Searching bismuth-doped crystals for one with the wanted change in volume per atom

To find a crystal with a change in volume per atom of 2.108 % (within 0.100 %) among 9 bismuth-doped crystals, I ran HSE06 calculations in the unnamed code, one candidate after another. For each candidate, the distance to the site's neighbours is known from earlier work, and I've listed it below.

| candidate | crystal structure | defect | mean distance to neighbours (Å) |
|---|---|---|---|
| Ni3Si | Cu3Au type | Bi-doped, cell of 32 atoms | 2.58 |
| Pt | fcc | Bi-doped, cell of 27 atoms | 2.82 |
| Au5Sn | R32 | Bi-doped, cell of 24 atoms | 3.03 |
| W | bcc | Bi-doped, cell of 32 atoms | 2.83 |
| Mg2Si | antifluorite | Bi-doped, cell of 48 atoms | 2.95 |
| In | I4/mmm | Bi-doped, cell of 32 atoms | 3.40 |
| TaSi4C5 | P3m1 | Bi-doped, cell of 40 atoms | 2.40 |
| WSi2 | I4/mmm | Bi-doped, cell of 48 atoms | 2.73 |
| AlNi | CsCl type | Bi-doped, cell of 32 atoms | 2.74 |

Earlier results for bismuth-doped crystals show that those with a larger distance to the site's neighbours mostly have a smaller change in volume per atom, and I used that to guide the choice.

First up was Bi-doped Mg2Si, at 1.536 %.

With the result too low, I turned to Bi-doped W, which has a smaller distance to the site's neighbours (2.83 Å), and obtained 1.098 %.

The result for Bi-doped W moved away from the target, against the rule of thumb, so the distance to the site's neighbours is clearly not all that counts. Being below the target, this pointed towards a smaller distance to the site's neighbours, so I took Bi-doped Ni3Si next, with a distance to the site's neighbours of 2.58 Å, and got 3.666 %.

A straight line through the last two results puts the target at a distance to the site's neighbours of about 2.73 Å. Of those left, Bi-doped WSi2 comes nearest with 2.73 Å, and it gave 2.041 %.

So this is the crystal in question, and the search ended after four runs.